Here I determine the biaxial strain in the (10-10) plane at which SiGe (P-6m2) reaches a maximum zone-centre phonon frequency without LO shift of 478.0 cm⁻¹, within 0.7 cm⁻¹, by calculation with PBEsol in GPAW 26.7.0. The settings available to me are -1.5, -1, -0.5 and 0 %, and nothing in between.

At 0 % I obtain 463.4 cm⁻¹. I began with the setting at the end of the range. The value there is too low, so the remaining candidates all lie on one side, and I continue with -1 %, which gives 474.7 cm⁻¹.

The straight line through the last two runs crosses the target at about -1.29 %. I therefore calculate at -1.5 %, the nearest setting, which yields 477.5 cm⁻¹. This satisfies the tolerance, so no further run is needed.